A crystal with the wanted maximum zone-centre phonon frequency without LO shift among crystals that contain barium

The task is to find, among 16 crystals that contain barium, one with a maximum zone-centre phonon frequency without LO shift of 911.94 cm⁻¹ within 30.00 cm⁻¹. The maximum zone-centre phonon frequency without LO shift is calculated with PET-OMat-S+D3(BJ) in UPET, candidate by candidate. Earlier calculations have already provided the mean nearest-neighbour distance of every candidate:

| candidate | mean nearest-neighbour distance (Å) |
|---|---|
| BaBr2 (Pnma) | 3.278 |
| BaSr2AsP (P4mm) | 2.966 |
| BaCl2 (Pnma) | 3.121 |
| BaNb2Bi2O11 (R-3m) | 2.041 |
| BaSe3 (P4/mbm) | 2.861 |
| Ba2PI (R-3m) | 3.307 |
| Ba2ZrTiO6 (Fm-3m) | 2.189 |
| BaO (rock salt) | 2.785 |
| KBaI3 (R-3) | 3.422 |
| BaBeSe2 (P3m1) | 2.452 |
| BaTa2Nb2O11 (R-3m) | 1.937 |
| BaHfFe2O6 (R3) | 2.058 |
| BaSbBr (Fdd2) | 3.107 |
| Ba2ZrSnO6 (P4/mmm) | 2.257 |
| BaS (rock salt) | 3.194 |
| BaSe3 (C2/m) | 2.806 |

In earlier results for crystals that contain barium, the maximum zone-centre phonon frequency without LO shift is mostly lower where the mean nearest-neighbour distance is larger. This is used to pick candidates. The first calculation, for BaBeSe2, gives 498.33 cm⁻¹. This is too low, so next is a crystal with a smaller mean nearest-neighbour distance: BaNb2Bi2O11, with 2.041 Å. It gives 899.81 cm⁻¹. BaNb2Bi2O11 gives 899.81 cm⁻¹, which meets the target of 911.94 cm⁻¹. Total: two runs.